The search described here concerns the pressure at which the volume per atom of MgSe (rock salt) attains 19.65 Å³, allowing a deviation of 0.10 Å³. It relies on calculations with LDA, run in the unnamed code. Calculations can be performed only at the following settings: -2, -1, 0, 0.9, 2.1, 4.5, 15, 22.5 and 30 GPa.

The starting point is 0.9 GPa, which gives 19.34 Å³.

The result so far is too low. The relation that pressure lowers the volume per atom determines the side on which the search continues, and the calculation at 0 GPa yields 19.59 Å³.

With this result the target of 19.65 Å³ is met within the tolerance, and the search is complete.